# Search over biaxial strain in the (0001) plane for a target minimum direct gap in PbSbAsO6 (P312)

This entry tracks a search over biaxial strain in the (0001) plane for PbSbAsO6 (P312). The target is a minimum direct gap of 2.316 eV within 0.040 eV, and each run uses PBEsol in GPAW. We can run at -2.4, -1.2, 0, +1.2 and +2.4 %, with nothing in between.

Run 1, at 0 %, comes out at 2.423 eV.

Above target so far. To find out which way to go, the next run is at −1.2 % and gives 2.616 eV.

A straight line through the last two runs reaches the target near +0.7 %. The nearest available setting is +1.2 %, which gives 2.227 eV.

No setting meets the tolerance. 0 % and +1.2 % are neighbours and bracket 2.316 eV, yet both miss. The nearer one is +1.2 %, with 2.227 eV. Linear interpolation puts the target at roughly +0.7 %.

The table below collects every run so far, in order of execution.

```
strain (%)  minimum direct gap (eV)
0                             2.423
−1.2                          2.616
1.2                           2.227
```